# ZrMo3Te8 (Pm): reaching a target lattice parameter b by varying the share of Mo replaced by W

For ZrMo3Te8 (Pm), we look for the share of Mo replaced by W that brings the lattice parameter b to 3.5922 Å, allowing a tolerance of 0.0020 Å. Each run is an rVV10 calculation in the unnamed code. We are restricted here to a fixed set of settings, namely 0, 33.3, 66.7 and 100 %.

We start with 0 % and obtain 3.5837 Å. Since the first run sat at an extreme setting and gave too low a value, only one direction is left to search. The next run used 33.3 %. It gave 3.5885 Å. By a linear estimate through the last two runs, the target lies near 59 %. The run at 66.7 %, the nearest available setting, gives 3.5971 Å. At this point the search stops. The results for 33.3 % and 66.7 %, two adjacent settings, enclose the target of 3.5922 Å, but neither is within the tolerance, and no setting lies between them. Of the two, 33.3 % comes closest with 3.5885 Å. Interpolating linearly, one would expect the target near 48 %.

For reference, here are all of these runs again, in the order in which they were made.

```
share replaced (%)   b (Å)
0                   3.5837
33.3                3.5885
66.7                3.5971
```